The task is to pick out, from 11 crystals that contain sulfur, one with an effective hole mass of 0.52 mₑ within 0.04 mₑ. The candidates are calculated singly with WC in SIESTA 5.4.2. Before these calculations, we relaxed all structures with PBE.

From previous calculations we know the minimum direct gap for every candidate. Here they are:

| candidate | structure | minimum direct gap (eV) |
|---|---|---|
| Zn2PbSeS2 | P3m1 | 0.88 |
| Mg3TeSeS | P3m1 | 1.40 |
| Hf3TiS8 | P-4m2 | 0.30 |
| Pb3SeS2 | Imm2 | 0.46 |
| BaPbSeS | R3m | 1.66 |
| Zn2CdSeS2 | P3m1 | 0.57 |
| MgCd4TeS4 | I-4m2 | 0.67 |
| Ba2LaNbS6 | C2/m | 0.63 |
| Mg6ZnS7 | R-3m | 2.27 |
| CuAgS | Pnma | 0.60 |
| CaBe2CS | P3m1 | 2.11 |

We lean on earlier results for crystals that contain sulfur, in which a larger minimum direct gap mostly goes together with a larger effective hole mass.

Our first calculation, for Mg3TeSeS, gives 0.46 mₑ. Too low. Going to a larger minimum direct gap, we tried CaBe2CS (2.11 eV) and got 0.48 mₑ. That matches the target of 0.52 mₑ, so this crystal is our answer and the search is done.